The aim of this series of runs is to find the biaxial strain in the (0001) plane at which the maximum zone-centre phonon frequency without LO shift of PbSbAsO6 (P312) reaches 640 cm⁻¹, within 1 cm⁻¹. Each run is a PBE calculation in VASP. Runs can be carried out at -1, 0, +1 and +2 % and at no other settings.

The first run, at 0 %, gives 654 cm⁻¹.

The result is too high, but one run cannot show which way the setting should change, so the next calculation is done at +2 %. It gives 640 cm⁻¹.

The result falls within the tolerance around the target 640 cm⁻¹, which ended the search after two runs.